The task is to find, among 12 crystals that contain gallium, one with an effective hole mass of 0.710 mₑ within 0.020 mₑ. Candidates are calculated one by one with PW91 in SIESTA 5.4.2. The minimum direct gap of each candidate is known from earlier calculations and is listed below.

| candidate | minimum direct gap (eV) |
|---|---|
| GaAl3N4 (P3m1) | 3.2 |
| Ga2InP3 (Cmc2_1) | 0.9 |
| SrGaSiH (P3m1) | 1.0 |
| ScGaAs2 (P3m1) | 0.7 |
| ScGaP2 (P3m1) | 1.4 |
| AlGaIn2O6 (P-6m2) | 1.7 |
| ScGaSb2 (P3m1) | 0.4 |
| GaAlP2 (R3m) | 1.7 |
| GaP (zinc blende) | 1.5 |
| Ga5In3N8 (Pm) | 0.6 |
| Al2GaSb2As (Pm) | 0.4 |
| ScGaN2 (P3m1) | 2.2 |

The search is guided by a trend seen in earlier results for crystals that contain gallium: where the minimum direct gap is larger, the effective hole mass is mostly larger as well. Starting with ScGaP2, the result is 0.308 mₑ. This is too low, so the next candidate has a larger minimum direct gap: ScGaN2, at 2.2 eV. It gives 0.660 mₑ. The result is too low. A crystal with a larger minimum direct gap follows, GaAl3N4 at 3.2 eV, and gives 0.697 mₑ. This crystal meets the target of 0.710 mₑ within the tolerance and is the one that was looked for.